The task is to find, among 16 crystals of space group I-4m2, a crystal whose minimum direct gap is 3.0 eV, to within 0.1 eV. Each candidate is calculated in turn with PBE in VASP 6.6.1. We begin with what is already known. Earlier calculations provide the volume per atom for every candidate, and these values are collected here.

| candidate | volume per atom (Å³) |
|---|---|
| Sc2AlN3 | 13.25 |
| AlGa2SbP2 | 23.60 |
| ZnPb2Se2S | 32.84 |
| YSc2AlN4 | 11.82 |
| MgZn4S5 | 20.73 |
| ScNbSi2O8 | 10.65 |
| Ga2In3P5 | 24.12 |
| Ga2InN3 | 13.10 |
| Y2GeS4 | 23.78 |
| Ga3As2P | 22.73 |
| Sc2GeS4 | 20.83 |
| LaTaGe2O8 | 13.14 |
| ZrHfTiSiO8 | 11.78 |
| ZrHfSiGeO8 | 11.53 |
| MgScSe2I | 30.20 |
| Al2Ga3N5 | 11.31 |

Among crystals of space group I-4m2, earlier results show a general pattern: where the volume per atom is larger, the minimum direct gap is mostly smaller. This helps guide the search.

Our first choice is MgZn4S5, and its minimum direct gap turns out to be 2.2 eV.

That is too low, so the next candidate should have a smaller volume per atom: Sc2AlN3, at 13.25 Å³. It gives 2.4 eV.

As the value falls short of the target, a crystal with a smaller volume per atom is chosen next. This is ScNbSi2O8, at 10.65 Å³, and the result is 3.0 eV.

This crystal therefore meets the target, and the search stops after three runs.